Which of 10 crystals that contain silicon has a density of 5.46 g/cm³, to within 0.20 g/cm³? To answer this, the density is calculated candidate by candidate with LDA, using Quantum ESPRESSO. For every candidate the mean atomic mass is known in advance, and it is given in the table below.

\begin{tabular}{lrr}
\hline
candidate & structure & mean atomic mass (u) \\
\hline
SiGeSe2S2 & C2 & 53.80 \\
Co2RuSi & Heusler & 61.76 \\
Pt6SiGe2 & P-62m & 149.31 \\
Ba2TiSi2O8 & P4bm & 38.98 \\
SiC & R3m & 20.05 \\
MgSiN2 & R3m & 20.10 \\
ZrNbSi2 & Pmmm & 60.08 \\
SnGeSiC & P3m1 & 57.86 \\
FeSi & P6/mmm & 41.97 \\
NiPdRuSi6 & P3m1 & 48.30 \\
\hline
\end{tabular}

In earlier results for crystals that contain silicon, those with a higher mean atomic mass have mostly shown a higher density too, and the selection of candidates relies on this. The search starts with SiGeSe2S2, whose density is calculated to be 3.87 g/cm³. This is too low, so the next candidate should have a higher mean atomic mass. We choose Co2RuSi, whose mean atomic mass is 61.76 u, and obtain 9.14 g/cm³. By a straight line through the last two results, the target lies near a mean atomic mass of 56.20 u. SnGeSiC comes closest among the rest (57.86 u) and gives 5.55 g/cm³. This lies within the tolerance around the target of 5.46 g/cm³, so this crystal is the one sought, found after three runs.